At which biaxial strain in the (110) plane does the minimum direct gap of SiO2 (I-42d) reach 5.91 eV, within 0.01 eV? Calculations with LDA in GPAW are used to answer this. Geometries were taken from an earlier relaxation with r2SCAN. Calculations are available at -4.5, -3, -1.5 and 0 % and at no other settings.

A first calculation is made at 0 % and returns 5.71 eV.

The first run was placed at one end of the range of settings, and its result came out too low. Only settings on one side are left to try, so the search moves to -3 %, which gives 5.92 eV. That is close enough to the target of 5.91 eV, so no further run is needed.